Tuning the transverse strain of SrCO3 (R-3c) by strain along [1-100] under uniaxial stress

For SrCO3 (R-3c), the strain along [1-100] under uniaxial stress that gives a transverse strain of 1.24 %, within 0.10 %, is sought with PBEsol calculations in VASP. Available settings for runs: -3, -1.5, +1.5 and +3 %, and none in between.

At +1.5 %, the result is -0.65 %.

So far the result is too low, and a crystal that is stretched in one direction usually shrinks across it. The search therefore moves to -1.5 %: 0.64 %.

On a straight line through the last two points, the target lies at about -2.9 %. A run at the nearest setting, -3 %, gives 1.27 %.

This is within tolerance of the target, 1.24 %, and the search ends after three runs.